# Tuning the lattice parameter a of ZnPbTeS (P4/mmm) through the pressure

At which pressure does the lattice parameter a of ZnPbTeS (P4/mmm) reach 4.0313 Å, within 0.0010 Å? We answer this with calculations using r2SCAN in VASP. Only a fixed set of settings is available. These are 0, 0.5, 1 and 1.5 GPa.

We start at 1 GPa. The result is 4.0397 Å.
The last result was too high. The next step follows from the fact that pressure usually shortens the lattice parameters. We therefore try 1.5 GPa. The run gives 4.0315 Å.
The result agrees with 4.0313 Å within the tolerance. The search ends after two runs.